Using SevenNet 0.13.0 with SevenNet-0, the search determines the biaxial strain in the (0001) plane at which the volume per atom of Rh6GePb (P-6m2) equals 15.687 Å³, within a tolerance of 0.020 Å³. Runs are possible only at the following settings: -1.2, 0, +1.2 and +2.4 %.

The first run, at 0 %, gives 15.397 Å³. The value obtained so far is too low. Because stretching a crystal usually gives it more volume, the search moves to +1.2 %, which gives 15.544 Å³. A linear estimate based on the last two runs gives about +2.4 %, and the run at the nearest available setting, +2.4 %, results in 15.687 Å³. The value is close enough to the target, and the workflow ends the search at this point.